Which share of Cu replaced by Ag brings the maximum zone-centre vibration frequency of Y2ScCu3O6 (C2/m) to 681 cm⁻¹, give or take 3 cm⁻¹? The calculations below, done with PBEsol in the unnamed code, settle it. As for the grid, it covers 0, 33.3, 66.7 and 100 % and nothing in between, since no other settings could be run.

I began at 33.3 % and got 658 cm⁻¹. The result falls short, but one point can't tell which way to move. At 0 %, the second run gives 682 cm⁻¹. With that, the target is met within tolerance and no further runs are needed. Exactly 681 cm⁻¹ would fall at about 1.4 %, interpolated between the runs.